In this part we want to find the share of Hf replaced by Ta at which the mean nearest-neighbour distance of HfC (zinc blende) reaches 2.088 Å, within 0.004 Å. To answer this we ran calculations with PBEsol in VASP. Only the settings 0, 25, 50, 75 and 100 % were possible for the runs.

We started at 100 % and got 2.076 Å. The value from the first run, at the extreme setting, was too low. With only one direction left to go, we moved on to 50 %. This run gave 2.096 Å.

Following a straight line through the two latest points, the target should be at roughly 70 %. At 75 %, the closest setting available, we get 2.086 Å. That is within the tolerance, so the search stops here.